## Tuning the band gap of HfPtSi (half-Heusler) through the strain along [001] under uniaxial stress

The aim of this part of the work was to locate the strain along [001] under uniaxial stress for which the band gap of HfPtSi (half-Heusler) equals 1.54 eV within a tolerance of 0.01 eV. The calculations were carried out with G0W0@PBE in VASP 6.6.1. Structural relaxation had been carried out separately with PBE before the properties were computed. Since runs are possible only at 0, +1, +2 and +3 %, the answer is restricted to these values.

The search started from 0 %, which gives a value of 1.62 eV.

With the first run at the edge of the range giving too high a value, the search could continue in one direction only, and the run at +1 % then gave 1.58 eV.

A straight line through the last two results reaches the target at about +2.0 %. The nearest available setting is +2 %, which gives 1.54 eV.

The result is thus within the tolerance, and the search concluded after three runs in total.